Finding the biaxial strain in the (001) plane that gives TiSiC2 (Cm) a target in-plane stress

We want the biaxial strain in the (001) plane at which TiSiC2 (Cm) has an in-plane stress of 5.2 GPa, give or take 0.7 GPa. The runs below use PET-OMat-S in UPET. For this one, runs can be done at -2.4, -1.2, +1.2 and +2.4 % and nowhere in between.

The first run, at -2.4 %, gives -8.0 GPa. At this point the result is too low. The physics helps here: more stretching needs more tensile stress. So +1.2 % is the sensible next step, and it returns 3.8 GPa. We moved toward the target but didn't reach it, so I continued to +2.4 %, which gives 7.2 GPa. Neither +1.2 % nor +2.4 % is within the tolerance, although the target of 5.2 GPa sits between their results and no setting lies between them. The closest result belongs to +1.2 %: 3.8 GPa. A linear estimate places the target at about +1.7 %.

For reference, here are all the runs described above, in the order they were made:

\begin{tabular}{lr}
\hline
strain (\%) & in-plane stress (GPa) \\
\hline
-2.4 & -8.0 \\
1.2 & 3.8 \\
2.4 & 7.2 \\
\hline
\end{tabular}